### Search among crystals that contain antimony for a specified density

Among 13 crystals that contain antimony, a crystal with a density of 5.434 g/cm³ ± 0.100 g/cm³ is sought. Candidates are calculated one after another using VASP at the PBE+D3(BJ) level. The table below lists the candidates together with their mean atomic mass, which is available beforehand.

| candidate | structure | mean atomic mass (u) |
|---|---|---|
| Ga4SbAs2P | Amm2 | 72.7 |
| NbSbH8 | C2/m | 22.3 |
| Sc2Sb2Te3Se3 | Cm | 95.3 |
| CuSbS2 | Pnma | 62.4 |
| TaSbSe2S2 | P-6m2 | 87.5 |
| Sb6TeSe5 | P3m1 | 104.4 |
| Bi4Sb4Te11Se | Pm | 140.3 |
| AlB6Sb7 | Fmm2 | 67.4 |
| Ca4SbI5 | I4/mmm | 91.7 |
| Sb4Se3S3 | Pmn2_1 | 82.0 |
| TaSbCl8 | Cmmm | 58.6 |
| GaInSbAs | R3m | 95.3 |
| CuSbCl4 | C2/m | 54.5 |

Earlier results for crystals that contain antimony show that those with a higher mean atomic mass mostly have a higher density. This is used to guide the choice of candidates.

TaSbSe2S2 was calculated first and yielded 6.660 g/cm³. Since the value was above the target, CuSbCl4 was tried next, with a lower mean atomic mass of 54.5 u. The result was 3.659 g/cm³. A straight line through the last two results put the target at a mean atomic mass of about 74.0 u. Of the remaining candidates, Ga4SbAs2P came nearest (72.7 u) and gave 5.104 g/cm³. A linear estimate from the last two points places the target near a mean atomic mass of 76.9 u. The closest remaining candidate is Sb4Se3S3, at 82.0 u, which yielded 5.442 g/cm³. The value falls within the tolerance, so the search was stopped at this crystal.